The thickness of a film with (110) faces at which the mean nearest-neighbour distance of MgSiN2 (I-42d) equals 1.792 Å within 0.002 Å is sought. Calculations are carried out with PET-MAD-S 1.6 in UPET 0.3.1. Only the settings 4.9, 6.5, 8.2 and 9.8 Å are available for runs.

The search is started at 8.2 Å, where 1.785 Å is found. The result is too low, and one run does not show which way the setting should be changed. A second run is therefore made at 4.9 Å, giving 1.758 Å.

The last step went in the wrong direction, so the next run is made on the other side, at 9.8 Å. It gives 1.792 Å. This is within the tolerance around the target of 1.792 Å, and the search is ended after three runs.